### Looking for the right electron affinity among films with (010) faces

Among 11 films with (010) faces, we calculate the electron affinity of one candidate at a time with PBE+D4 in CP2K, looking for one within 0.080 eV of 2.298 eV. The atomic positions and cell shapes come from an earlier relaxation with PBEsol.

The band gap of every candidate is known from previous calculations. Here they are:

| candidate | crystal structure | film | band gap (eV) |
|---|---|---|---|
| Na2CuF4(010) | P2_1/c | 4.6 Å | 2.97 |
| AlGa3Sb4(010) | Cm | 10.8 Å | 0.49 |
| Al2InAs2P(010) | Cm | 8.1 Å | 1.27 |
| Cs2BrClO6(010) | Cm | 9.6 Å | 4.19 |
| Au2S3(010) | Fdd2 | 7.1 Å | 0.43 |
| LaSi(010) | Pnma | 4.0 Å | 0.17 |
| BaGa2As2(010) | P2_1/c | 19.7 Å | 0.87 |
| CsCNO(010) | Pnma | 9.6 Å | 4.44 |
| KLaC2O6(010) | Cm | 7.8 Å | 4.34 |
| Si2N2O(010) | Cmc2_1 | 8.3 Å | 3.01 |
| Al2In3As4N(010) | R3m | 4.0 Å | 1.68 |

Past results for films with (010) faces point the way, since a larger band gap in these crystals has mostly come with a smaller electron affinity.

Al2In3As4N(010) goes first, and its electron affinity comes out at 3.721 eV. The value lies above the target. A crystal with a larger band gap should help, so Cs2BrClO6(010) (4.19 eV) is next, giving 2.303 eV. This is the crystal we were looking for.